## Finding the right biaxial strain in the (0001) plane for a chosen static permittivity in LuYO3 (P3m1)

The goal is a static permittivity of 19.9 for LuYO3 (P3m1), give or take 0.3. The question is what biaxial strain in the (0001) plane gets there. We use PBE calculations in VASP 6.6.1 to find out. Runs were possible at a fixed set of settings only. These were -3, -1.5, 0, +1.5 and +3 %.

The search begins at 0 %, with a result of 22.2. The result is above the target. We need a second point to learn the direction. At −1.5 %, we get 20.9. Fitting a straight line to the last two runs gives about −2.7 %. So the next run is at −3 %. It gives 19.9. The target is reached, and the search ends after three runs.